The task is to find, among 11 crystals of four elements, a crystal with a maximum zone-centre phonon frequency without LO shift of 967.89 cm⁻¹ to within 20.00 cm⁻¹. Each candidate is calculated in turn with PBE in the unnamed code. The bulk modulus of each candidate is known from earlier calculations and is listed in the following table.

```
candidate            bulk modulus (GPa)
NaSc2HgTe4 (P4/mmm)                  49
Sc3GaIn2N6 (R3)                     134
La2AlGa3Ni2 (Cmmm)                   83
CdHgSeS (P3m1)                       47
Si4GePbN8 (Pm)                      155
K2TaBiO6 (P4/mmm)                   113
SnPb3Te3Se (P4/mmm)                  40
Mg6TeSe4S (P3m1)                     44
SrAg4PbO4 (C2)                       34
AlIn2Sb2P (P3m1)                     46
SrZrGa2Ag2 (Imm2)                    65
```

The choice of candidates was guided by earlier results for crystals of four elements, in which a higher bulk modulus mostly came with a higher maximum zone-centre phonon frequency without LO shift.

1. The first candidate is SrZrGa2Ag2, whose maximum zone-centre phonon frequency without LO shift comes out as 189.52 cm⁻¹.
2. To raise the result, we choose a crystal with a higher bulk modulus, Si4GePbN8 at 155 GPa, which gives 970.84 cm⁻¹.

This crystal therefore meets the target of 967.89 cm⁻¹, which completes the search after two runs.